The aim is to find the share of Te replaced by Se at which CdHgTeS (P3m1) has a volume per atom of 28.76 Å³, within 0.20 Å³. Method: Stillinger-Weber in LAMMPS 22 Jul 2025. Calculations can be done at 0, 33.3, 66.7 and 100 % and at no other setting.

The search starts at 66.7 %, with a result of 27.25 Å³.

The result is too low, and a single run cannot tell which way to move. At 100 % it is 26.37 Å³.

The last two results, joined by a straight line, hit the target at about 10 %. A run at 0 %, the nearest setting, gives 29.11 Å³.

The target lies between the results at 0 % and 66.7 %. The next run, at 33.3 % between them, gives 28.15 Å³.

The search ends without a match. The target of 28.76 Å³ falls between the results for 0 % and 33.3 %, which are adjacent settings, and both miss the tolerance. 0 % comes closest at 29.11 Å³. Linear interpolation puts the target near 12 %.